# Worked example: the biaxial strain in the (100) plane at which AlInSbAs (Pmm2) reaches a given in-plane stress

Here the biaxial strain in the (100) plane is varied until the in-plane stress of AlInSbAs (Pmm2) lies within 0.30 GPa of −1.64 GPa. Every run uses PBE and the program GPAW. The settings at which a run can be made are -3, -1.5, +1.5 and +3 %, and none besides.

A first calculation at +1.5 % yields 1.30 GPa. It is known that more stretching needs more tensile stress. With the present result too high, that points us towards −1.5 %, and the calculation there gives −1.56 GPa. That result is close enough to the target of −1.64 GPa, and the search ends after two runs.